The question is at which biaxial strain in the (010) plane the band gap of BaZrS3 (Pnma) reaches 0.907 eV, within 0.010 eV. Calculations with PBE in Quantum ESPRESSO provide the answer. Before the calculations, the structures were relaxed with PBEsol. Only the settings -3, -1.5, 0, +1.5 and +3 % can be examined, as the runs are restricted to these values.

A first run at 0 % produces 0.986 eV.

This is too high, and a single run does not show in which direction to move, so a second calculation is made at +1.5 %. It gives 1.011 eV.

Drawing a straight line through the last two points suggests a setting of about -4.7 %. The calculation at -3 %, the nearest possible value, gives 0.748 eV.

As the target lies between the results for -3 % and 0 %, the intermediate setting -1.5 % was calculated, with the result 0.900 eV.

This is close enough to the target of 0.907 eV, and the search ended after four runs.